Here we ask which of 14 crystals that contain germanium comes within 30.00 cm⁻¹ of a maximum zone-centre phonon frequency without LO shift of 664.52 cm⁻¹. Calculations with PET-OMat-S in UPET are run for one candidate after another.

The table below gives the mean nearest-neighbour distance for each candidate, taken from earlier calculations.

| candidate | structure | mean nearest-neighbour distance (Å) |
|---|---|---|
| PtRuSiGe | P4mm | 2.502 |
| Si5GeN8 | I-4 | 1.758 |
| GeSnC3 | Cm | 1.823 |
| Si2GeC | I-42d | 2.057 |
| Ru6SiGe2 | P-6 | 2.434 |
| Si7Ge3SnC5 | Pm | 2.027 |
| YCrGe3 | P6_3/mmc | 2.597 |
| Ge13C3 | Cm | 2.223 |
| GeSnS2 | P4/mmm | 2.826 |
| LaCoAuGe2 | I-4m2 | 2.691 |
| V3Pd3Pt2Ge2 | P3m1 | 2.515 |
| Ga2GeTe4 | I-4m2 | 2.752 |
| Si4GeC5 | I-4 | 1.902 |
| CoNiPd2Ge2 | P-6m2 | 2.495 |

When choosing among crystals that contain germanium, it helps that a larger mean nearest-neighbour distance has mostly gone with a lower maximum zone-centre phonon frequency without LO shift in earlier results for such crystals. We let this guide the search. The first candidate is PtRuSiGe, and its maximum zone-centre phonon frequency without LO shift comes out at 312.12 cm⁻¹. The value lies below the target, so we turn to Si7Ge3SnC5, whose mean nearest-neighbour distance of 2.027 Å is smaller. It comes out at 752.08 cm⁻¹. From a straight line through the previous two results, the target should sit at a mean nearest-neighbour distance near 2.122 Å. The best match left is Si2GeC, whose mean nearest-neighbour distance is 2.057 Å, and it gives 682.53 cm⁻¹. This is the crystal that meets the target, found after three runs.